The question is which shear strain between [0001] and [1-100] brings the mean nearest-neighbour distance of Ge (P6_3/mmc) to 2.448 Å, within 0.001 Å. Calculations with r2SCAN in GPAW answer it. Runs are possible only at 0, +1.5, +3 and +4.5 %.

Run one is at 0 %. It gives 2.455 Å. The first setting lay at the edge of the range. The resulting value was too high. The search could only continue in one direction. It continued with +1.5 %. The value there is 2.451 Å. A straight line through the last two runs reaches the target near +2.6 %. The nearest available setting is +3 %. It gives 2.448 Å. The value falls inside the tolerance. The search took three runs in all.